The target is a density of 6.5 g/cm³ for OsTcO6 (P4/mmm), within 0.1 g/cm³. The setting to vary is the pressure. Each run uses PET-MAD-S 1.6 in UPET 0.3.1. The available settings are 0, 4, 8 and 16 GPa. No others can be used.

The search begins at 0 GPa. This gives 6.1 g/cm³. The value so far is too low. We know that pressure raises the density. The next setting is therefore 8 GPa. It gives 6.3 g/cm³.

A straight line through the last two runs reaches the target at about 16.0 GPa. The nearest available setting is 16 GPa. It gives 6.5 g/cm³. This is within the tolerance. The search ends.

Each run described above appears once in the next table. The rows follow the order of the calculations.

| pressure (GPa) | density (g/cm³) |
|---|---|
| 0 | 6.1 |
| 8 | 6.3 |
| 16 | 6.5 |